The question to be answered is at which strain along [0001] under uniaxial stress the mean nearest-neighbour distance of Ga5InAsP5 (P3m1) reaches 2.427 Å, within 0.002 Å. It is answered by calculations with PBE in ABINIT 10.8.3. Calculations can be carried out at the following settings only: -1, 0, +1 and +2 %.

The first run, at 0 %, gives 2.405 Å.

The next setting is fixed by the observation that stretching a crystal usually moves its atoms apart. As the present value is too low, the run is made at +1 %. It gives 2.415 Å.

The linear estimate from the last two runs is about +2.2 %. Since +2 % is the nearest available setting, it is chosen, and it gives 2.426 Å.

The target of 2.427 Å is thus met within the tolerance, and the search is complete after three runs.